Calculations with PBEsol in Quantum ESPRESSO were used to find the biaxial strain in the (110) plane that brings the minimum optical phonon frequency of Na2Se (antifluorite) to 160.52 cm⁻¹ within 0.30 cm⁻¹. The computed settings are restricted to -1, 0, +1 and +2 %.

The initial calculation at +1 % yields 151.69 cm⁻¹. As the value is below the target and its dependence on the setting is not yet known, a further run was made at +2 %, yielding 143.26 cm⁻¹. A straight line through the last two runs reaches the target at about 0.0 %. The nearest available setting is 0 %, which gives 160.07 cm⁻¹. The previous change moved the value toward the target without reaching it. Continuing in the same direction, the run at −1 % gives 160.71 cm⁻¹. The result agrees with the target of 160.52 cm⁻¹ within the tolerance, so no further runs were made. Interpolation between the runs places exactly 160.52 cm⁻¹ at about −0.70 %.